We want to find the biaxial strain in the (001) plane at which BeTe (zinc blende) has a band gap of 2.431 eV, to within 0.020 eV, using HSE06@PBE calculations in GPAW. Before these calculations, all structures were relaxed with PBEsol. Calculations are available only at the following settings: 0, +0.75, +1.5 and +2.25 %.

Starting at +2.25 %, the result is 2.313 eV.

The opening run was placed at the edge of the range of settings. Its result fell short of the target, which leaves only the settings on one side to explore. Moving to +0.75 % gives 2.482 eV.

Drawing a straight line through the two most recent results, the target lies at roughly +1.20 %. At the nearest setting, +1.5 %, the result is 2.395 eV.

The search ends without a match. The target of 2.431 eV lies between the results for +0.75 % and +1.5 %, two neighbouring settings, yet neither is close enough. Of the two, +1.5 % comes nearest, with 2.395 eV. Interpolating linearly between them places the target at roughly +1.19 %.

For reference, all of the runs discussed so far are collected in the following table in the order in which they were made.

\begin{tabular}{lr}
\hline
strain (\%) & band gap (eV) \\
\hline
2.25 & 2.313 \\
0.75 & 2.482 \\
1.5 & 2.395 \\
\hline
\end{tabular}